At which biaxial strain in the (0001) plane does the band gap of GaInCu2O4 (P-3m1) reach 0.28 eV, within 0.01 eV? We answer this with PBE calculations in FLEUR. Runs can be performed at -2.4, -1.2, 0, +1.2 and +2.4 %, but not at any intermediate setting.

A first run at 0 % gives 0.32 eV. That is above the target. A second run, at +2.4 %, gives 0.24 eV and shows the direction. Drawing a straight line through the latest two points puts the target near +1.2 %. At +1.2 %, the closest setting, the result is 0.28 eV. The result falls within the tolerance, and no further runs are needed.